The aim of this numerical experiment is to find the biaxial strain in the (001) plane at which the density of W7Mo (C2/m) reaches 17.89 g/cm³, within 0.05 g/cm³, using PET-OMAD-S calculations in UPET 0.3.1. Runs are available at -2.4, -1.2, 0, +1.2 and +2.4 % and at no other setting.

At 0 %, the starting point of the search, the result is 18.33 g/cm³.

As the current result is too high and stretching a crystal usually lowers its density, the search continues on the side this indicates, with +1.2 %. That run gives 18.10 g/cm³.

A straight line through the last two runs reaches the target at about +2.3 %. The nearest available setting is +2.4 %, and there the calculation gives 17.86 g/cm³.

The result therefore agrees with the target of 17.89 g/cm³ within the tolerance, and no further runs are needed.